### Screening crystals that contain niobium for a target formation energy

Using SIESTA with vdW-DF-cx, we screen 14 crystals that contain niobium one by one for a formation energy of -2.67 eV/atom within 0.10 eV/atom. The mean nearest-neighbour distance of each candidate is known from earlier calculations, as listed below.

| candidate | structure | mean nearest-neighbour distance (Å) |
|---|---|---|
| Ti3NbSi4 | Pm | 2.487 |
| NbPtIrMo5 | Pmm2 | 2.551 |
| NbWTe3S | P3m1 | 2.681 |
| Nb2PdS6 | C2/m | 2.413 |
| Nb2O5 | I4/mmm | 1.912 |
| Ta5NbPtIr | Pmm2 | 2.631 |
| NbRh3 | Cu3Au type | 2.729 |
| TiNbO4 | Cmmm | 1.987 |
| NbWSeS3 | Pmm2 | 2.450 |
| Nb2Al3Ni | P6_3/mmc | 2.562 |
| SrNb2PbO6 | P4/mmm | 2.183 |
| HfTa2Nb2N5 | R-3m | 2.202 |
| Nb2NiRuSi2 | R-3m | 2.476 |
| Nb2Al3Pt | P6_3/mmc | 2.622 |

The choice is guided by earlier results for crystals that contain niobium: those with a larger mean nearest-neighbour distance mostly have a higher formation energy.

The calculation begins with NbRh3 and yields -0.54 eV/atom.

This is too high, so a crystal with a smaller mean nearest-neighbour distance follows: SrNb2PbO6 (2.183 Å), giving -2.70 eV/atom.

This is the crystal sought, found after two runs.